# Tuning the in-plane stress of Si2Ge3Sn3 (P3m1) by biaxial strain in the (11-20) plane

This section locates, by PBEsol calculations in VASP, the biaxial strain in the (11-20) plane for which the in-plane stress of Si2Ge3Sn3 (P3m1) equals 0.90 GPa within 0.10 GPa. Calculations are available only at -1, -0.5, +0.5 and +1 %.

Starting at -0.5 %, we obtain -0.62 GPa. The value so far is too low. Since more stretching needs more tensile stress, the next run used +0.5 %, which gave 0.62 GPa. The last step went the right way, yet not far enough. A further run at +1 % gives 1.23 GPa. The search ends unsuccessfully: +0.5 % and +1 % are neighbours whose results enclose 0.90 GPa, yet both miss the tolerance. Interpolating linearly gives about +0.73 %. Of the two, +0.5 % is closer, at 0.62 GPa.